For LuScAl2O6 (P2_1/c), we search for the pressure that yields a density of 5.74 g/cm³ within 0.02 g/cm³, running r2SCAN calculations in VASP 6.6.1. We restrict the runs to 0, 3, 6, 9 and 12 GPa, and no intermediate settings are computed.

The search starts at 0 GPa, where the result is 5.53 g/cm³. The search now has a value that is too low. Because pressure raises the density, it turns to 6 GPa, and this run produces 5.74 g/cm³. This meets the target of 5.74 g/cm³ within the tolerance, so no further runs are needed.